We look for the biaxial strain in the (010) plane that brings the minimum direct gap of Al3GaIn2As6 (Cm) to 0.502 eV within 0.020 eV, using PBE in VASP. Only -1, 0, +1 and +2 % are available as settings for the runs.

The first run, at -1 %, gives 0.632 eV. We start at the end of the available settings, and the value comes out too high. The remaining settings all lie on one side, so we take +1 % next and find 0.341 eV. A straight line through the last two runs reaches the target at about -0.1 %. The nearest available setting, 0 %, gives 0.498 eV. That is close enough to the target 0.502 eV, and the search ends. It takes three runs in total.